## Searching crystals of space group P6/mmm that contain tellurium for a target volume per atom

To find a crystal with a volume per atom of 54.56 Å³ within 1.00 Å³ among 12 crystals of space group P6/mmm that contain tellurium, candidates are calculated one after another with PBE in VASP 6.6.1.

The table gives the known mean atomic mass of every candidate.

| candidate | mean atomic mass (u) |
|---|---|
| Cd3TeSe2 | 103.80 |
| Al2P3Te | 45.75 |
| Zn2BeTe3 | 87.10 |
| CrCuTe3 | 99.67 |
| GeSbTe3 | 115.44 |
| Mg5Te | 41.52 |
| La3MgTe2 | 116.04 |
| SiGeTe2S2 | 70.01 |
| AsTe2 | 110.04 |
| SnTe | 123.16 |
| YHgTe2 | 136.17 |
| Cs4ErTe | 137.75 |

Earlier results for crystals of space group P6/mmm that contain tellurium show that those with a higher mean atomic mass mostly have a larger volume per atom, and this guides the choice of candidates.

Calculation starts with AsTe2, whose volume per atom comes out at 26.09 Å³. The next candidate, Cs4ErTe, has a higher mean atomic mass of 137.75 u, chosen because the last result was too low. Its result is 54.14 Å³. This crystal is the one sought, which ends the search after two runs.